**Tuning the volume per atom of K2PtBr4 (P4/mmm) by biaxial strain in the (001) plane**

The biaxial strain in the (001) plane at which the volume per atom of K2PtBr4 (P4/mmm) equals 32.3 Å³ within 0.1 Å³ is sought. Calculations are carried out with PBEsol in VASP. Calculations can be performed only at -2, -1, 0, +1 and +2 %.

A first calculation at 0 % yields 33.1 Å³. The value obtained so far is too high. Since stretching a crystal usually gives it more volume, the next run is made with −1 %, which gives 32.7 Å³. A straight line through the last two runs reaches the target at about −2.0 %. The nearest available setting, −2 %, is used next and gives 32.3 Å³. This result is accepted as within the tolerance, and the search is concluded.